### Search over share of N replaced by C for a set mean nearest-neighbour distance in Hf3Nb5N8 (Amm2)

This brief seeks the share of N replaced by C that brings the mean nearest-neighbour distance of Hf3Nb5N8 (Amm2) to 2.2078 Å within 0.0030 Å, using PBE in VASP 6.6.1. Runs can be performed only at 0, 25, 62.5, 87.5 and 100 %.

At 62.5 %, the first result is 2.2299 Å.
The value is too high. With only one run the direction is unknown, so a second run follows at 0 %, giving 2.1924 Å.
A straight line through the last two runs reaches the target at about 26 %. The nearest available setting is 25 %, which gives 2.2071 Å.
The result is close enough to the target, and no further runs are needed.